Target: formation energy of −0.5605 eV/atom ± 0.0200 eV/atom among 16 crystals that contain selenium. Candidates are calculated one by one with PBE+D4 in VASP 6.6.1.

Known mean nearest-neighbour distances of the candidates, from earlier calculations:

| candidate | mean nearest-neighbour distance (Å) |
|---|---|
| ZnCdSe2 (P3m1) | 2.51 |
| Bi2Se3 (R-3m) | 2.90 |
| ZnCdSe2 (P-4m2) | 2.51 |
| GaSe (R3m) | 2.45 |
| GaSe (NiAs type) | 2.74 |
| GaAuTeSe (P4/mmm) | 2.78 |
| Ga3InTe2Se2 (P3m1) | 2.58 |
| BiSb5Te5Se (P3m1) | 3.01 |
| Al2SeS (P3m1) | 2.38 |
| ZnSe (NiAs type) | 2.66 |
| CdSe (zinc blende) | 2.65 |
| ZnSe (P4/nmm) | 2.52 |
| Al2SeS (P-6m2) | 2.38 |
| Bi5SbTe5Se (P3m1) | 3.06 |
| Hg3SeS2 (C2) | 2.44 |
| Cd3SeS2 (C2) | 2.56 |

In earlier results for crystals that contain selenium, mean nearest-neighbour distance and formation energy mostly rise together: a larger mean nearest-neighbour distance goes with a higher formation energy. The next candidate is chosen on that basis. ZnSe (P4/nmm) is calculated first and gives −0.5072 eV/atom. Too high, so a crystal with a smaller mean nearest-neighbour distance is next: GaSe (R3m) (mean nearest-neighbour distance 2.45 Å). It gives −0.5433 eV/atom. This crystal is the one that was looked for, and the search ends.